**Finding the biaxial strain in the (0001) plane for a set maximum zone-centre phonon frequency without LO shift in Ge3N4 (P31c)**

The task is to find the biaxial strain in the (0001) plane that brings the maximum zone-centre phonon frequency without LO shift of Ge3N4 (P31c) to 930.41 cm⁻¹, within 2.00 cm⁻¹. Each run uses r2SCAN in the unnamed plane-wave code. Runs are possible at -2.4, -1.6, -0.8 and 0 % only.

A first run at 0 % returns 899.89 cm⁻¹.

The first result, from a setting at the end of the range, lies below the target. The remaining settings all lie on one side, and the search picks -1.6 % from them. This run returns 918.44 cm⁻¹.

A linear estimate from the last two runs puts the target near -2.63 %. The run at -2.4 %, the closest setting available, gives 931.63 cm⁻¹.

With this result inside the tolerance, the search concludes after three runs.